Using SIESTA and LDA, we look for the share of Te replaced by S at which the calculated density of ZnCd2Te3 (C2) equals 5.55 g/cm³, allowing a deviation of 0.06 g/cm³. You are limited to the settings 0, 16.7, 50, 83.3 and 100 %, and no runs can be made at values in between.

The first calculation, at 83.3 %, yields 5.09 g/cm³. This is too low, and from a single run we cannot tell which way to go, so we make a second run at 16.7 %. It gives 5.87 g/cm³. A linear estimate from the last two runs puts the target at roughly 44 %. The nearest setting available is 50 %, which gives 5.54 g/cm³. This result is within the tolerance, which completes the search.